## Determination of the pressure that sets the minimum direct gap of Ga2InP3 (R3)

The aim is to find the pressure at which Ga2InP3 (R3) has a minimum direct gap of 1.91 eV, within 0.01 eV. The minimum direct gap is calculated with TASK in GPAW. The structures used here come from a prior relaxation with PBE. The settings at which a run can be performed are 0, 1.5, 3 and 4.5 GPa, and no intermediate values are available.

A first calculation at 0 GPa gives 1.82 eV. The first run used the outermost setting and gave a value that is too low. Only settings on one side remain, so the next run uses 1.5 GPa. It gives 1.91 eV. The result matches 1.91 eV within the tolerance. The search ends here.